This section identifies a crystal among 11 films that contain fluorine whose ionisation energy equals 6.5 eV within 0.3 eV. Each candidate is calculated in turn with HSE06 in VASP. The geometries stem from an earlier relaxation at the r2SCAN level.

We list the band gap of all candidates, taken from earlier calculations, in the table below.

```json
[
  {"candidate": "BaAlGeF(101)", "crystal structure": "P4/nmm", "film": "3.9 Å", "band gap (eV)": 1.3},
  {"candidate": "LaSeF(11-20)", "crystal structure": "P6_3/mmc", "film": "6.3 Å", "band gap (eV)": 2.8},
  {"candidate": "RbSrCO3F(11-20)", "crystal structure": "P-6m2", "film": "10.5 Å", "band gap (eV)": 5.1},
  {"candidate": "Li2TiF6(001)", "crystal structure": "P4_2/mnm", "film": "18.1 Å", "band gap (eV)": 6.7},
  {"candidate": "BaCdPF(100)", "crystal structure": "P4/nmm", "film": "6.6 Å", "band gap (eV)": 1.5},
  {"candidate": "Li2SnF6(10-10)", "crystal structure": "P-31m", "film": "17.5 Å", "band gap (eV)": 7.8},
  {"candidate": "Cs2PtH3F3(110)", "crystal structure": "Fmm2", "film": "12.4 Å", "band gap (eV)": 3.9},
  {"candidate": "BaNiF4(010)", "crystal structure": "Cmc2_1", "film": "21.6 Å", "band gap (eV)": 5.4},
  {"candidate": "Rb2NaCoF6(110)", "crystal structure": "Fm-3m", "film": "6.1 Å", "band gap (eV)": 4.0},
  {"candidate": "BeF2(10-11)", "crystal structure": "P6_222", "film": "13.3 Å", "band gap (eV)": 8.4},
  {"candidate": "ScOF(010)", "crystal structure": "P2_1/c", "film": "7.7 Å", "band gap (eV)": 3.5}
]
```

We select candidates using earlier results for films that contain fluorine, in which a larger band gap mostly accompanies a higher ionisation energy.

1. We start with Rb2NaCoF6(110) and obtain an ionisation energy of 8.4 eV.
2. To bring the value down, we move to LaSeF(11-20), which has a smaller band gap (2.8 eV). Its result is 5.1 eV.
3. A straight line through the last two results puts the target at a band gap of about 3.3 eV. Of the remaining candidates, ScOF(010) comes closest (3.5 eV) and gives 4.7 eV.
4. ScOF(010) departs from the expected trend and moves the value away from the target. Other factors than the band gap play a role, and the search continues. A larger band gap should raise the result, so we calculate Cs2PtH3F3(110), with 3.9 eV, and find 6.3 eV.

This crystal fulfils the criterion, which concludes the search.